### On the share of S replaced by Se required for a given lattice parameter a of MoTeS (single layer)

This problem asks for the share of S replaced by Se that brings the lattice parameter a of MoTeS (single layer) to 3.3250 Å, within 0.0040 Å. Each run is a PBEsol calculation in the unnamed code. Only the settings 0, 33.3, 66.7 and 100 % are available for the runs.

A first run is made at 66.7 %. It gives 3.3596 Å. As the value exceeds the target and one point gives no direction, a second calculation is carried out at 33.3 %. It yields 3.3377 Å.

The straight line through the two most recent results meets the target at roughly 14 %. At 0 %, the nearest setting available, the result is 3.3168 Å. Neither 0 % nor 33.3 % gives a result within the tolerance, although the target of 3.3250 Å lies between them and they are neighbours among the available settings. The nearer one is 0 %, with 3.3168 Å. By linear interpolation, the target would be reached at about 13 %.